ZrTiPb2O6 (P4mm): density controlled by biaxial strain in the (001) plane

Calculations with PBEsol, carried out in Quantum ESPRESSO, are used to find the biaxial strain in the (001) plane that brings the density of ZrTiPb2O6 (P4mm) to 8.041 g/cm³, within 0.004 g/cm³. Runs exist for -0.8, 0, +0.8 and +1.6 % only.

Starting at 0 % yields 8.033 g/cm³.

Given that stretching a crystal usually lowers its density, and that the present result is too low, the search continues with -0.8 %. The value there is 8.044 g/cm³.

That result meets the target of 8.041 g/cm³ within the tolerance, so no further runs are needed.

An exact value of 8.041 g/cm³ corresponds, by interpolation, to about -0.582 %.